Among 13 crystals of space group P4/mmm, one with a volume per atom of 43.00 Å³ is sought. The tolerance is 1.00 Å³. Candidates are calculated one after another with PBE in VASP 6.6.1.

The mean atomic mass is known for all candidates. The table lists it.

| candidate | mean atomic mass (u) |
|---|---|
| ZnCd2Se2S | 80 |
| KBa | 88 |
| Cu2H3 | 26 |
| Ga2GeSe2 | 74 |
| AgSb2 | 117 |
| InBS3 | 44 |
| Zn2Cl | 55 |
| BeCdF4 | 33 |
| GaBiTe2Se | 123 |
| InSb2As3 | 97 |
| MgI2 | 93 |
| RuSi6 | 39 |
| LiRu | 54 |

The choice of candidates is guided by earlier results. For crystals of space group P4/mmm, those with a higher mean atomic mass mostly have a larger volume per atom.

The first candidate is Ga2GeSe2. Its volume per atom comes out as 31.78 Å³. The value is below the target. The next candidate should have a higher mean atomic mass. MgI2 has 93 u, and it gives 42.80 Å³. The target of 43.00 Å³ is reached within the tolerance. This crystal is the answer, found after two runs.